The task is to find the share of Br replaced by I at which CsBr (CsCl type) has a mean nearest-neighbour distance of 3.671 Å, to within 0.010 Å. I use PET-OMAD-S in UPET for the runs. Only the following settings can be used for a run: 0, 25, 50, 75 and 100 %.

At 50 %, the first calculation yields 3.796 Å. This is too high. To learn which way to move, I run a second point at 75 %, which gives 3.849 Å. The last step went the wrong way, so I run at 0 %, on the other side. It gives 3.670 Å. The value is within the tolerance, which completes the search in three runs. Exactly 3.671 Å would lie at about 0.4 %, interpolated between the runs.